# Thickness of a film with (11-20) faces needed for a given electron affinity in ZnCdSe2 (P3m1)

Question: at which thickness of a film with (11-20) faces does the electron affinity of ZnCdSe2 (P3m1) reach 4.143 eV, within 0.020 eV? Calculations with PBEsol in the unnamed code answer it. Runs are possible only at the following settings: 6.2, 8.2, 10.3 and 12.4 Å.

First run: 12.4 Å, giving 4.254 eV. The value from the first run, taken at an end of the range, is too high. This leaves the settings on one side only, and 10.3 Å comes next, giving 4.157 eV. This lies within the tolerance of the target, so no further run is needed. Total: two runs.